The target is a mean nearest-neighbour distance of 2.502 Å for SiGe2Sn (R3m), with a tolerance of 0.002 Å. The biaxial strain in the (0001) plane is varied, and each setting is calculated with GFN1-xTB in tblite 0.8.0. Only the values -3, -1.5, 0, +1.5 and +3 % can be sampled in the calculations.

At -1.5 %, the first run gives 2.472 Å. The value is too low at this point. We moved to +1.5 %, since stretching a crystal usually moves its atoms apart. The new value is 2.491 Å. The last two runs, joined by a straight line, point to about +3.2 %. At +3 %, the nearest available setting, the result is 2.502 Å. This meets the target of 2.502 Å within the tolerance. The search ends.